### The biaxial strain in the (110) plane at which Cr3Si (Pm-3n) reaches a set strain normal to the plane

The strain normal to the plane of Cr3Si (Pm-3n) depends on the biaxial strain in the (110) plane. The aim is a value of 1.4 %, within 0.1 %. The runs use PET-OMat-S in UPET. Calculations are available only at -2, -1, +1 and +2 %.

The search starts at +2 %. The result is -1.2 %. A result that is too low calls for a change of setting. The change is chosen because a crystal that is stretched in a plane usually gets thinner across it. -1 % is taken next. It yields 0.7 %. By a straight line through the last two results, the target lies at about -2.1 %. Of the available settings, -2 % is nearest. It yields 1.4 %. This value is close enough to the target. The search is complete.